## The share of Zn replaced by Mg at which ZnSe (zinc blende) attains a prescribed Young's modulus

The question considered here is which share of Zn replaced by Mg brings the Young's modulus of ZnSe (zinc blende) to 51.32 GPa, to within 2.00 GPa. It is answered by calculations in UPET with PET-OMAD-S. Runs were possible at 0, 25, 50, 75 and 100 % only, and the discussion below is confined to these settings.

At 0 %, the initial calculation yields a value of 72.82 GPa.

With the initial run placed at the end of the range and its result lying above the target, every remaining candidate setting lies on a single side. Of these, 25 % is taken next, and it gives 61.89 GPa.

The straight line defined by the last two results crosses the target at roughly 49 %. The run at 50 %, the nearest setting, gives 51.29 GPa.

This lies within the tolerance, and the search therefore ends after three runs.